## Biaxial strain in the (0001) plane required for a given volume per atom in Mg2TiGeO6 (R3)

Calculations (rigid-ion Morse, LAMMPS) are used to find at which biaxial strain in the (0001) plane the volume per atom of Mg2TiGeO6 (R3) equals 10.311 Å³, to within 0.010 Å³. Only the settings 0, +0.5, +1 and +1.5 % are available for calculation.

Starting at 0 %, a value of 10.242 Å³ is found.

Because stretching a crystal usually gives it more volume, and the value obtained so far is too low, the search was moved to +1 %. This run gave 10.386 Å³.

The linear estimate is about +0.48 %. Nearest setting: +0.5 %. Result: 10.314 Å³.

The value is within the tolerance, and the search was stopped here, after three runs.